**Finding the shear strain between [001] and [110] at which Al (fcc) reaches a target mean nearest-neighbour distance**

Target: a mean nearest-neighbour distance of 2.7728 Å ± 0.0020 Å for Al (fcc). Runs with PBEsol+D3(BJ) in GPAW vary the shear strain between [001] and [110] until the target is met. Runs are possible only at 0, +1.12, +2.25 and +3.38 %.

The first try uses 0 % and yields 2.8059 Å. The first run sits at an end of the available range, and its value is too high. This leaves settings on one side only. The next run uses +2.25 % and gives 2.7836 Å. The last two runs, joined by a straight line, point to about +3.3 %. The next run, at +3.38 %, the nearest available setting, gives 2.7725 Å. With this result inside the tolerance, the search ends. It takes three runs in all.

The table below lists all runs in the order in which they were made.

```
strain (%)  mean nearest-neighbour distance (Å)
0                                        2.8059
2.25                                     2.7836
3.38                                     2.7725
```